Selecting a crystal by bulk modulus from crystals that contain strontium

Which of 12 crystals that contain strontium comes to a bulk modulus of 23.4 GPa, within 5.0 GPa? Calculations with PBE in VASP 6.6.1, made one candidate at a time, answer this.

Earlier calculations give the formation energy for every candidate, as shown below.

| candidate | structure | formation energy (eV/atom) |
|---|---|---|
| Sr2HfPbO6 | Fm-3m | −2.495 |
| KSrCl3 | P4/mbm | −2.270 |
| SrTiO3 | cubic perovskite | −3.161 |
| SrCdF4 | P4/mmm | −3.039 |
| BaSrCd2 | Heusler | −0.335 |
| Sr2MgBiO6 | Fm-3m | −1.957 |
| Sr2TiPbO6 | P4/mmm | −2.339 |
| SrSn2Pb | P4/mmm | −0.371 |
| Sr2ZrSnO6 | P4/mmm | −2.736 |
| SrAgN | P4_2/mmc | −0.235 |
| SrSn3 | Cu3Au type | −0.387 |
| SrSi2 | P4_332 | −0.361 |

Among crystals that contain strontium, a higher formation energy has mostly gone with a lower bulk modulus in earlier results. This guided the choice of candidates.

A first calculation for SrCdF4 gave 78.3 GPa. As the result was above the target, the next candidate needed a higher formation energy. Sr2MgBiO6, with −1.957 eV/atom, gave 105.2 GPa. The result for Sr2MgBiO6 moved away from the target, against the rule of thumb, so the formation energy is not all that counts. To bring the value down, I chose BaSrCd2, whose formation energy is higher at −0.335 eV/atom. Its result was 22.0 GPa. That places the crystal within the tolerance, and the search among the candidates ended there.